Finding the thickness of a film with (100) faces that gives ZnGeN2 (Pna2_1) the wanted surface energy

At which thickness of a film with (100) faces does ZnGeN2 (Pna2_1) have a surface energy of 1.520 J/m²? We accept a deviation of 0.002 J/m². The calculations use PBE in Quantum ESPRESSO 7.5. You can run the calculation at 5.5, 8.3, 11 and 13.8 Å, but at no other setting.

First we calculate at 8.3 Å. This gives 1.494 J/m². This is too low. One run does not show which way to go. So we make a second run at 5.5 Å. It gives 1.343 J/m². Wrong direction. We go to the other side, to 13.8 Å, and get 1.526 J/m². Between 8.3 Å and 13.8 Å the target must be crossed. So the next run is at 11 Å. This gives 1.521 J/m². This is close enough to 1.520 J/m². We stop after four runs.